**Finding the biaxial strain in the (001) plane at which Al3Cu2AgO6 (C2/m) has the wanted volume per atom**

The question for Al3Cu2AgO6 (C2/m) is at which biaxial strain in the (001) plane its volume per atom reaches 10.22 Å³, within 0.01 Å³. We answer it with PET-OMAD-S calculations in UPET. The available settings are -1.5, -1, -0.5 and 0 %, and any answer must come from this list.

The search begins at 0 %, with a result of 10.26 Å³.

Our current value was too high. Physics helps here: stretching a crystal usually gives it more volume. That fixes the side of the next setting, −0.5 %, and the run there gave 10.22 Å³. This lies close enough to the target value of 10.22 Å³, so no further runs are needed.